Which of 11 crystals that contain indium has a band gap of 0.701 eV, within 0.060 eV? We calculate the band gap for one candidate at a time with PBE in FLEUR. The mean atomic mass is already known for each candidate:

```
candidate           mean atomic mass (u)
InTe (Pnnm)                          121
YAlInN3 (P3m1)                        45
Al2GaIn3N6 (C2/m)                     46
KInF4 (I-4m2)                         38
In2CuAu (P-3m1)                      123
Sc5InN6 (C2/m)                        35
Mn6GaInC2 (P4/mmm)                    54
InCu2Au (F-43m)                      110
AlIn3O6 (R3)                          47
Sc4InN5 (Immm)                        36
TiIn3O6 (R3)                          49
```

The search relies on a rule for crystals that contain indium. From earlier results, those with a higher mean atomic mass mostly show a smaller band gap.

We start with TiIn3O6. It gives 0.000 eV. Below the target, so we move to a lower mean atomic mass. Sc5InN6 has 35 u and gives 0.666 eV. Sc5InN6 meets the target of 0.701 eV, with 0.666 eV. The search took two runs.